We want the lattice parameter a of GeO2 (P6_222) at 5.32 Å, within 0.02 Å, and need the pressure that gets us there. Method: PET-OMat-S, program: UPET 0.3.1. The available settings are limited to 0, 3, 6 and 9 GPa, and the answer must be sought among these.

First run at 0 GPa: 5.42 Å. 6 GPa is the next setting to try, since the current value is too high and pressure usually shortens the lattice parameters. It comes out at 5.24 Å. Going by a linear estimate, about 3.3 GPa. The nearest setting is 3 GPa, giving 5.33 Å. This falls within the tolerance of the target, and the search ends after three runs.